Search over biaxial strain in the (010) plane for a wanted density of CrI2 (P2_1)

This search looked for the biaxial strain in the (010) plane that brought the density of CrI2 (P2_1) to 4.88 g/cm³, with a tolerance of 0.01 g/cm³, using r2SCAN+D3(BJ) in VASP 6.6.1. Calculations could be carried out only at 0, +1.5, +3 and +4.5 %.

At +4.5 %, the first run gave 4.79 g/cm³. The current value was too low, and stretching a crystal usually lowers its density. Accordingly, +1.5 % was chosen as the next setting. Its run gave 4.98 g/cm³. Following a straight line through the last two points, the target was expected at about +3.1 %. The next run, at +3 %, gave 4.88 g/cm³. This value was accepted as within the tolerance, which ended the search.

For reference, the runs described above are listed below in the order in which they were made.

```
strain (%)  density (g/cm³)
4.5                    4.79
1.5                    4.98
3                      4.88
```